For HfGeO4 (Cmmm), we search for the biaxial strain in the (001) plane that brings the minimum direct gap to 3.394 eV, allowing a deviation of 0.009 eV. All runs use mBJ in VASP. A relaxation with r2SCAN preceded these calculations and provided the crystal structures. Only the following settings are available for runs: 0, +1, +2 and +3 %.

We begin at +1 % and obtain 3.451 eV. The value is above the target. With only one run we do not yet know the direction, so we try +3 % and obtain 3.342 eV. If the value changes linearly, the target lies at about +2.0 %. So we take +2 %, the nearest setting, and find 3.393 eV. That is within the tolerance, and the search is complete.